For Ni3Se2 (R32), the biaxial strain in the (0001) plane is varied until the mean nearest-neighbour distance is 2.327 Å within 0.001 Å. Each run is an LDA calculation in SIESTA 5.4.2. We can run at -1.5, -1, -0.5 and 0 %, nothing in between.

Starting at 0 %: 2.337 Å. Current result too high, and stretching a crystal usually moves its atoms apart, so the search moves to -1 %. Result: 2.318 Å. By a straight line through the last two points, the target lies at about -0.53 %. The run at -0.5 %, the closest setting available, gives 2.327 Å. The search ends with this run, as the result lies within the tolerance.